**On the mean nearest-neighbour distance of crystals of space group P3m1 and the choice of a crystal with a set value**

Among 10 crystals of space group P3m1, a crystal with a mean nearest-neighbour distance of 2.13 Å, within 0.03 Å, was sought by calculating the mean nearest-neighbour distance of one candidate after another with PET-MAD-S 1.6 in UPET 0.3.1. The candidates are listed below together with their known mean atomic masses.

| candidate | mean atomic mass (u) |
|---|---|
| CdPbTeSe | 131.5 |
| RuWN2 | 78.2 |
| In3Sb2As | 110.5 |
| AlGa2P3 | 43.2 |
| Si2SnPb5 | 151.4 |
| Si3GeSnC3 | 39.0 |
| AlGa3In2As6 | 76.3 |
| Li6AlSn5 | 55.2 |
| AlGa2InSb4 | 96.0 |
| Al3P2N | 26.2 |

Among crystals of space group P3m1, a higher mean atomic mass has in earlier results mostly gone with a larger mean nearest-neighbour distance, which served as a guide in choosing the next candidate.

The first candidate is AlGa2P3, whose mean nearest-neighbour distance comes out as 2.36 Å. As the value is above the target, Al3P2N is chosen next for its lower mean atomic mass of 26.2 u, and it gives 2.13 Å. Its result meets the target of 2.13 Å within the tolerance, which identifies it as the crystal sought.